This workflow looks for the biaxial strain in the (001) plane that brings the density of BaO (rock salt) to 6.366 g/cm³, allowing a deviation of 0.020 g/cm³, and answers the question with LDA calculations in Quantum ESPRESSO 7.5. Runs are possible only at the following settings: -2.4, -1.2, 0, +1.2 and +2.4 %.

The first run, at 0 %, gives 6.263 g/cm³.

The value obtained so far is too low. Because stretching a crystal usually lowers its density, the search moves to -1.2 %, which gives 6.365 g/cm³. This meets the target within the allowed tolerance, and the search ends with two runs in total.